**Finding the right share of N replaced by Se for a target lattice parameter c of Zr4HfTiN6 (Cm)**

Using r2SCAN in the unnamed code, we search for the share of N replaced by Se that gives Zr4HfTiN6 (Cm) a lattice parameter c of 7.871 Å, within a tolerance of 0.020 Å. Calculations can be done at 0, 5.56, 8.33 and 16.67 % and at no other settings.

At 5.56 %, the first result is 7.773 Å. Too low so far. A second run at 0 %, to learn the direction, gives 7.681 Å. From a linear estimate, the target should lie near 11.5 %. The closest setting available is 8.33 %, giving 7.820 Å. Right direction, too small a step. Going on to 16.67 % gives 7.941 Å. There is no setting that meets the target. It lies between the results for 8.33 % and 16.67 %, and neither is close enough. We keep 8.33 % as the closest, with 7.820 Å, and note that a linear interpolation gives about 11.8 % for 7.871 Å.